Among 15 crystals of space group P1, one with a mean nearest-neighbour distance of 1.812 Å, within 0.030 Å, is wanted. The calculations are done with PBEsol in VASP 6.6.1, candidate by candidate.

We already have the mean atomic mass for all candidates, as listed below.

\begin{tabular}{lr}
\hline
candidate & mean atomic mass (u) \\
\hline
ZnCdHg10Te12 & 154.79 \\
Si3GeAs4SeO & 55.15 \\
Al4Cu4Te3SeS4 & 59.51 \\
Al4B4Sb2AsP5 & 39.03 \\
MgZn5Hg2Te4S4 & 86.94 \\
ZrHfW2N4O4 & 63.12 \\
Li4Al3GaO8 & 19.15 \\
TaNbP2 & 83.95 \\
Ge2SnPbBi4Te10 & 143.50 \\
Sc3Al2InN6 & 32.31 \\
ZrVTeS7 & 49.42 \\
Ta4Nb2C2N & 105.29 \\
MgZnCd2Se4 & 78.80 \\
TaNb3N4O4 & 48.31 \\
Pd4TeSeS6 & 68.72 \\
\hline
\end{tabular}

For crystals of space group P1, a higher mean atomic mass has mostly gone together with a larger mean nearest-neighbour distance in earlier results, and this helps us decide which candidate to try.

A first calculation for ZnCdHg10Te12 gives 2.727 Å. Too high. The next choice is Al4B4Sb2AsP5, with a lower mean atomic mass of 39.03 u, and it yields 2.121 Å. The value lies above the target. We therefore choose a crystal with a lower mean atomic mass, namely Li4Al3GaO8 (19.15 u), which gives 1.825 Å. That is close enough to 1.812 Å, and the search among the crystals is complete.